At which strain along [110] under uniaxial stress does the volume per atom of SrTiO3 (cubic perovskite) come to 11.77 Å³, within 0.01 Å³? The following runs with PBEsol in Quantum ESPRESSO settle this. The available settings are -0.8, 0, +0.8 and +1.6 %. Calculations at any other setting cannot be requested.

At 0 %, the first calculation gives 11.80 Å³.

The next run uses -0.8 %. It was chosen because the value so far is too high and because stretching a crystal usually gives it more volume. The result is 11.75 Å³. No available setting meets the tolerance. The neighbouring settings -0.8 % and 0 % bracket the target of 11.77 Å³, yet both miss it. Of these, -0.8 % comes closest with 11.75 Å³. Interpolating linearly between their results puts the target at about -0.48 %.